Among 12 crystals of three elements, one with a band gap of 4.970 eV, within 0.200 eV, is sought. Calculations use AM05 in ABINIT, one candidate per run. Before these calculations, all structures had been relaxed with PBEsol.

Each candidate's mean atomic mass is available in advance, as listed:

| candidate | mean atomic mass (u) |
|---|---|
| TiSiO4 (F-43m) | 23.3 |
| Zr2HfO6 (I4/mmm) | 50.8 |
| Mg2SiO4 (Pnma) | 20.1 |
| InAgO (P4/mmm) | 79.6 |
| NaTaN2 (R-3m) | 58.0 |
| MgZnO2 (Pm) | 30.4 |
| LuPO4 (I4_1/amd) | 45.0 |
| GaIn3O6 (R3) | 51.0 |
| VWN2 (P-3m1) | 65.7 |
| LuYO3 (P3m1) | 62.4 |
| LiNbO2 (P6_3/mmc) | 33.0 |
| Ga3AlN4 (Pm) | 36.5 |

Guide for crystals of three elements: a higher mean atomic mass mostly means a smaller band gap, according to earlier results. The search starts with Zr2HfO6, which gives 3.386 eV. To raise the value, a crystal with a lower mean atomic mass is taken: Ga3AlN4, at 36.5 u. Its result is 2.436 eV. The result for Ga3AlN4 moved away from the target, contrary to the rule of thumb. The mean atomic mass is therefore not the only factor. The search continues. Since the value falls short of the target, Mg2SiO4 is chosen next for its lower mean atomic mass of 20.1 u. Result: 4.838 eV. This is the crystal sought, and the search ends.